The search looks for the biaxial strain in the (010) plane that brings the density of TiMo2 (Fmmm) to 8.54 g/cm³ within 0.01 g/cm³, using PBEsol calculations in VASP 6.6.1. Calculations can be run at 0, +0.5, +1 and +1.5 % and at no other settings.

Run 1 at 0 %: 8.62 g/cm³. The value is too high, and stretching a crystal usually lowers its density. The next setting is therefore +0.5 %, with a result of 8.58 g/cm³. The linear estimate from the last two runs is about +1.00 %. The next run uses the nearest available setting, +1 %, and gives 8.54 g/cm³. With this result inside the tolerance, the search for 8.54 g/cm³ is complete.